# Dependence of the mean nearest-neighbour distance of In3Cu2Au2Sn (Pmm2) on biaxial strain in the (001) plane

The aim is to find the biaxial strain in the (001) plane at which the mean nearest-neighbour distance of In3Cu2Au2Sn (Pmm2) reaches 2.7037 Å, within 0.0005 Å. This is determined with r2SCAN calculations in the unnamed plane-wave code. Runs are available at -0.5, 0, +0.5 and +1 % and at no intermediate or further settings.

Starting at 0 %, the calculated value is 2.7077 Å. The value is above the target, and the direction of change is not yet known, so a second run is done at +0.5 %, giving 2.7036 Å.

This meets the target within the tolerance. The search stops here, with two runs made in total. An interpolation between the runs gives about +0.488 % for exactly 2.7037 Å.